A search of crystals of space group I4/mmm that contain silicon for a specified maximum zone-centre phonon frequency without LO shift

From 10 crystals of space group I4/mmm that contain silicon, a crystal is to be identified whose maximum zone-centre phonon frequency without LO shift is 354.1 cm⁻¹, within 20.0 cm⁻¹. The maximum zone-centre phonon frequency without LO shift is obtained one candidate at a time from PBEsol calculations in the unnamed plane-wave code.

Earlier calculations provide the mean nearest-neighbour distance for every candidate, as shown below.

```
candidate    mean nearest-neighbour distance (Å)
Cd2SiO4                                    1.924
TaSi2                                      2.666
Co2NiSi6                                   2.293
VCo2Si2                                    2.296
ZrCu2Si2                                   2.414
Nb2Si2C3                                   2.081
K2La2Si3O10                                1.935
ThRh2Si2                                   2.556
W3Si4                                      2.573
Sr2SiO4                                    2.020
```

The choice is guided by earlier results for crystals of space group I4/mmm that contain silicon: where the mean nearest-neighbour distance is larger, the maximum zone-centre phonon frequency without LO shift mostly takes a smaller value.

1. For Cd2SiO4, the first candidate, the calculation gives 791.1 cm⁻¹.
2. Since the value is too high, a candidate with a larger mean nearest-neighbour distance is chosen, namely ThRh2Si2 (2.556 Å). The calculation gives 415.1 cm⁻¹.
3. The last two results, joined by a straight line, point to a mean nearest-neighbour distance of about 2.659 Å. The nearest candidate left is TaSi2 (2.666 Å), which gives 349.8 cm⁻¹.

This crystal therefore satisfies the condition, and the search ends after three runs.